# Searching over the biaxial strain in the (110) plane for a wanted mean nearest-neighbour distance of SrTiO3 (cubic perovskite)

At which biaxial strain in the (110) plane does the mean nearest-neighbour distance of SrTiO3 (cubic perovskite) reach 2.1306 Å, within 0.0006 Å? We answer this with calculations using rigid-ion Morse in LAMMPS. The runs are limited to 0, +0.8, +1.6 and +2.4 %.

The first setting tried is 0 %. It yields 2.1238 Å. The result so far is too low. We know that stretching a crystal usually moves its atoms apart. So the next run uses +0.8 %. It gives 2.1263 Å.

The last two runs give a linear estimate of about +2.18 %. The nearest available setting is +2.4 %. There we get 2.1323 Å. A linear estimate from the last two runs points to about +1.95 %. We take the nearest setting, +1.6 %. The result is 2.1292 Å. The settings +1.6 % and +2.4 % are neighbours. The target of 2.1306 Å lies between their results. Neither result is within the tolerance. The closer one is +1.6 %, with 2.1292 Å. A straight line between the two results reaches 2.1306 Å at about +1.96 %.